We seek the biaxial strain in the (0001) plane for which the calculated mean nearest-neighbour distance of CdS (P3m1) equals 2.5337 Å within 0.0020 Å. All runs use PBEsol in VASP 6.6.1. The admissible settings are -3, -1.5, 0, +1.5 and +3 %, and no values between them are computed.

We begin at 0 %, which yields 2.5255 Å. Result so far: too low. Physical basis for the next step: stretching a crystal usually moves its atoms apart. Next setting: +3 %, giving 2.5399 Å. From a linear estimate based on the last two runs, the target should be reached at roughly +1.7 %. The nearest available setting is +1.5 %, so the next run is made there. It gives 2.5341 Å. The result lies within the tolerance of the target value, and the search stops after three runs.

The table below lists all runs described above, in the order in which they were made.

| strain (%) | mean nearest-neighbour distance (Å) |
|---|---|
| 0 | 2.5255 |
| 3 | 2.5399 |
| 1.5 | 2.5341 |